The biaxial strain in the (110) plane is sought at which Si (diamond) has a minimum direct gap of 2.79 eV, with a tolerance of 0.04 eV. Calculations with GLLB-SC in GPAW decide the question. Structures: relaxed with PBEsol prior to these calculations. Calculations are available only at the following settings: 0, +1.2, +2.4 and +3.6 %.

At 0 % the calculation yields 3.05 eV. An extreme setting was used first and gave a value above the target. The search is thus confined to the settings on the opposite side, of which +1.2 % is taken next. It yields 2.78 eV. The result lies within the tolerance, so the search ends here. An interpolation between the runs puts the setting that gives exactly 2.79 eV near +1.16 %.